# The hunt through films that contain tantalum for a given density of states near the Fermi level

To find which of 9 films that contain tantalum reaches a density of states near the Fermi level of 0.813 states/eV per atom, to within 0.020 states/eV per atom, the candidates go through PBE calculations in CP2K one at a time. The table shows the mean nearest-neighbour distance for every candidate, taken from earlier calculations.

| candidate | crystal structure | film | mean nearest-neighbour distance (Å) |
|---|---|---|---|
| Ta3W3Se2O10(100) | – | 10 Å, Se at the surface | 2.07 |
| TaSiGe(0001) | P3_212 | 4.4 Å | 2.55 |
| Ta4W2C3(10-10) | – | 8 Å, W at the surface | 2.12 |
| Ta10C3S5N2(11-20) | – | 8 Å, N at the surface | 2.22 |
| Hf7Ta2C9(110) | – | 14 Å, Ta at the surface | 2.24 |
| ScTaAl2(100) | Pmn2_1 | 5.7 Å | 2.73 |
| TaMoN(100) | P4/nmm | 6.2 Å | 2.09 |
| TaW(010) | Cmmm | 9.2 Å | 2.74 |
| TaWO4(100) | Cmmm | 14.0 Å | 1.97 |

The search is guided by earlier results for films that contain tantalum, in which a larger mean nearest-neighbour distance usually came with a higher density of states near the Fermi level.

The search starts with Hf7Ta2C9(110), whose density of states near the Fermi level turns out to be 0.310 states/eV per atom. The result lies below the target. We move to a crystal with a larger mean nearest-neighbour distance, TaW(010) (2.74 Å), and get 0.823 states/eV per atom. The value lies within the tolerance, which makes this crystal the answer to the search.